Question: at which biaxial strain in the (001) plane does the mean nearest-neighbour distance of Sr2Sb2S3O2 (C2/m) reach 2.340 Å, within 0.002 Å? Calculations with BEEF-vdW in VASP answer it. Runs are possible only at -2.4, -1.2, 0, +1.2 and +2.4 %.

At -1.2 %, the first result is 2.349 Å.

With the value too high, the search turns to -2.4 %, because stretching a crystal usually moves its atoms apart. The run gives 2.340 Å.

This meets the target of 2.340 Å within the tolerance, and the search stops.